Thickness of a film with (001) faces and the net spin moment per atom of Fe2Si (I4/mmm)

The thickness of a film with (001) faces is sought at which the net spin moment per atom of Fe2Si (I4/mmm) comes to 1.343 μB, to within 0.020 μB. Runs use PBEsol with FLEUR. The answer is limited to the computed settings, which are 4.4, 8.8, 13.2 and 17.6 Å.

First run: 8.8 Å, giving 1.029 μB. Since the result falls short of the target and a single run cannot show the direction, 4.4 Å is tried next. The result is 1.349 μB. This is within the tolerance of the target, and the search ends after two runs.